A numerical search through films that contain nitrogen for a wanted ionisation energy

Using the unnamed code with PBE, I determine which of 10 films that contain nitrogen has an ionisation energy of 4.52 eV, to within 0.06 eV, by calculating one candidate after another. From earlier calculations I already have the band gap for every candidate:

| candidate | crystal structure | film | band gap (eV) |
|---|---|---|---|
| InBPN(11-20) | P3m1 | 10.1 Å | 0.3 |
| Al2BN3(100) | Cmc2_1 | 4.5 Å | 1.7 |
| GaAlN2(11-20) | P3m1 | 9.5 Å | 2.2 |
| GaInAsN(11-20) | R3m | 7.6 Å | 0.5 |
| ScInN2(11-20) | P3m1 | 5.3 Å | 0.9 |
| ZnSiN2(11-20) | P3m1 | 7.7 Å | 1.1 |
| Ga2In2SbAsN2(11-20) | – | 7 Å, Sb at the surface | 0.2 |
| SiGeN2O(010) | Cm | 9.0 Å | 1.8 |
| YGaIn2N4(010) | Cm | 8.9 Å | 0.6 |
| Al5InN6(10-10) | P31m | 9.6 Å | 2.4 |

Guide for the search: among films that contain nitrogen, earlier results show that a larger band gap mostly comes with a higher ionisation energy.

Run 1: YGaIn2N4(010), with an ionisation energy of 4.41 eV. With the result below the target, I go to a larger band gap and calculate ScInN2(11-20) (0.9 eV). It gives 4.40 eV. For ScInN2(11-20), the value went the wrong way, contrary to the rule of thumb, so the band gap does not decide everything. I go on. Since the result falls short of the target, I choose Al2BN3(100), with a larger band gap of 1.7 eV. It yields 4.51 eV. This is the crystal sought. The search is complete.